The task is to find, among 11 crystals with the spinel structure that contain selenium, one with a formation energy of −1.6621 eV/atom (within 0.0500 eV/atom). Candidates are calculated one by one using PBE in GPAW 26.7.0. Earlier calculations give the mean nearest-neighbour distance for each candidate:

| candidate | mean nearest-neighbour distance (Å) |
|---|---|
| MgCr2Se4 | 2.56 |
| MgSc2Se4 | 2.62 |
| Lu2MgSe4 | 2.67 |
| Y2ZnSe4 | 2.62 |
| Y2MgSe4 | 2.69 |
| ZnCr2Se4 | 2.50 |
| Mn2ZnSe4 | 2.51 |
| Na2WSe4 | 2.54 |
| MgIn2Se4 | 2.67 |
| LiMn2Se4 | 2.50 |
| CaY2Se4 | 2.84 |

Among crystals with the spinel structure that contain selenium, a larger mean nearest-neighbour distance has mostly gone with a lower formation energy in earlier results. That guides the choice here.

For ZnCr2Se4, the first candidate, the calculation gives −0.5981 eV/atom. The last result sits above the target. Next comes Y2MgSe4, with its larger mean nearest-neighbour distance of 2.69 Å, and it gives −1.7270 eV/atom. That is below the target. A crystal with a smaller mean nearest-neighbour distance should help, so Lu2MgSe4 (2.67 Å) is next, giving −1.6525 eV/atom. Found it after three runs. The search ends.